The task is to find, among 15 films with (11-20) faces, one with a surface energy of 1.478 J/m², within 0.090 J/m². Candidates are calculated one by one with PET-MAD-S 1.6 in UPET 0.3.1. Earlier calculations give the mean nearest-neighbour distance for each candidate. The values are listed below.

| candidate | crystal structure | film | mean nearest-neighbour distance (Å) |
|---|---|---|---|
| LiNbO3(11-20) | R3c | 10.4 Å | 1.872 |
| AlGaIn2N4(11-20) | R3m | 6.7 Å | 1.940 |
| Ti2InC(11-20) | P6_3/mmc | 7.8 Å | 2.282 |
| Cd5Te4S(11-20) | R3m | 4.6 Å | 2.676 |
| Cr2GaC(11-20) | P6_3/mmc | 5.7 Å | 2.053 |
| GaCuAsBr(11-20) | R3m | 6.1 Å | 2.368 |
| NaSnP(11-20) | P6_3mc | 3.8 Å | 2.580 |
| BaCaGa4P4(11-20) | P-3m1 | 3.9 Å | 2.418 |
| CdHgS2(11-20) | P3m1 | 8.3 Å | 2.484 |
| AlAgS2(11-20) | P3m1 | 8.7 Å | 2.326 |
| HfMoN2(11-20) | P-6m2 | 8.9 Å | 2.122 |
| Si3Ge2C(11-20) | P3m1 | 5.4 Å | 2.126 |
| In2SbP(11-20) | P3m1 | 4.4 Å | 2.569 |
| Ga3As2N(11-20) | P3m1 | 3.7 Å | 2.132 |
| Zn4TeSe2S(11-20) | P3m1 | 4.1 Å | 2.357 |

We rely on a trend seen in films with (11-20) faces. There, the surface energy is mostly lower when the mean nearest-neighbour distance is larger. The trend applies only to films with (11-20) faces.

First comes Si3Ge2C(11-20). The calculated surface energy is 0.892 J/m².

Below target. We move to a smaller mean nearest-neighbour distance and calculate AlGaIn2N4(11-20), at 1.940 Å. This gives 1.474 J/m².

This is within the tolerance. The search is complete.